**Searching among crystals that contain calcium for a target bulk modulus**

Among 11 crystals that contain calcium, we look for a bulk modulus of 28.2 GPa, within 5.0 GPa, by computing one candidate at a time with MACE-MPA-0 in MACE.

For each candidate, the formation energy is known from earlier calculations, as the following table shows.

```
candidate,structure,formation energy (eV/atom)
CaZnCu4O6,Pmm2,-1.20
SrCaCu2O4,P4/mmm,-1.88
CaPbO2,Pmma,-2.04
CaNbAsO6,P312,-2.38
Ca2Zn2CdO5,R3m,-1.97
CaSc2SnO6,R3,-3.01
CaCd2C3N6,C2/m,-0.34
CsRbCa2Y2Te6,Amm2,-1.35
BaCaSn2O6,P4/mmm,-2.28
BaSr2Ca3Hg4,Pm,-0.44
Ca2GaOsO6,Fm-3m,-2.09
```

The choice of candidates follows a trend seen in earlier results for crystals that contain calcium. In these, a higher formation energy usually comes with a lower bulk modulus. The search begins with CaPbO2, which yields 47.2 GPa. A higher formation energy should lower the result, so we calculate SrCaCu2O4, with −1.88 eV/atom, and find 112.9 GPa. The result for SrCaCu2O4 moves away from the target, against the rule of thumb, so the formation energy is not all that counts. We continue the search. To bring the value down, we move to BaSr2Ca3Hg4, which has a higher formation energy (−0.44 eV/atom). Its result is 24.7 GPa. This crystal is therefore the one we look for, and the search ends.